Target lattice parameter a for NaCoF4 (Cmmm): search over share of F replaced by O

The share of F replaced by O is sought at which NaCoF4 (Cmmm) has a lattice parameter a of 6.826 Å, to within 0.005 Å. The lattice parameter a is calculated with PBEsol using Quantum ESPRESSO. Calculations are available only at the following settings: 0, 6.25, 12.5 and 25 %.

Run 1 is made at 0 % and gives 6.877 Å.

The first run used the extreme setting at one end of the available range, and its value was already too high. Only settings on one side of it could therefore bring the value down, and the next run used 12.5 %, which gave 6.826 Å.

This meets the target within the tolerance. In total, two runs were needed.